Calculations with PBE in GPAW are used, one candidate at a time, to find which of 12 films that contain phosphorus reaches an electron affinity of 3.79 eV, allowing 0.05 eV. Structural relaxation was done separately, with r2SCAN, prior to the calculations reported here. Earlier calculations give the band gap of each candidate, as listed in the table below.

```
candidate       crystal structure                   film  band gap (eV)
Al2SbP(110)                     –  9 Å, P at the surface          0.773
ZnSiP2(110)                 I-42d                  7.6 Å          0.963
Cd2PI(11-20)                 P3m1                  6.5 Å          1.454
Ga3Sb2P(010)                 Imm2                  6.2 Å          0.160
Ba2PCl(11-20)                R-3m                  6.9 Å          0.549
InP(11-20)               wurtzite                  8.4 Å          1.575
In3SbP2(010)                 Imm2                 19.3 Å          0.330
Al3AsPN(11-20)               P3m1                  3.7 Å          1.651
AlInP2(100)                Pmn2_1                  4.0 Å          2.133
Mg2PCl(11-20)               P-6m2                 13.4 Å          1.513
GaP(110)              zinc blende                 17.5 Å          1.150
In2SbP(11-20)                P3m1                  8.9 Å          1.112
```

For films that contain phosphorus, earlier calculations indicate that where the band gap is larger, the electron affinity is mostly smaller. This trend steers the search. The first candidate is AlInP2(100), with a calculated electron affinity of 3.51 eV. Since the result lies below the target, the next candidate should have a smaller band gap. The crystal Al3AsPN(11-20), with 1.651 eV, gives 3.70 eV. A linear estimate through the previous two points places the target at a band gap near 1.423 eV. Of the untried candidates, Cd2PI(11-20) with 1.454 eV lies closest and comes out at 3.81 eV. With this the result falls inside the tolerance, which identifies the crystal that was looked for.